Among 10 crystals of space group R3m that contain selenium, one with a formation energy of −0.83 eV/atom within 0.02 eV/atom is sought. optB88-vdW calculations in CP2K treat one candidate at a time.

Earlier calculations give the volume per atom of each candidate, listed below.

```
candidate  volume per atom (Å³)
WSeS                       19.8
MoSeS                      19.9
InSe                       30.9
GeBiSbSe4                  26.8
ZnInAsSe                   27.1
GaInSe2                    28.2
BiSbTe2Se                  33.7
ScZnAsSe                   26.3
Sb2TeSe2                   30.4
GaInSeS                    26.4
```

Within crystals of space group R3m that contain selenium, earlier data link a larger volume per atom with a higher formation energy in most cases. This guides the choice, and the rule is not applied beyond crystals of space group R3m that contain selenium. First candidate: BiSbTe2Se, giving −0.24 eV/atom. The result exceeds the target. Next is ScZnAsSe, whose volume per atom is smaller at 26.3 Å³, and it gives −0.83 eV/atom. This crystal is the one sought, and the search ends after two runs.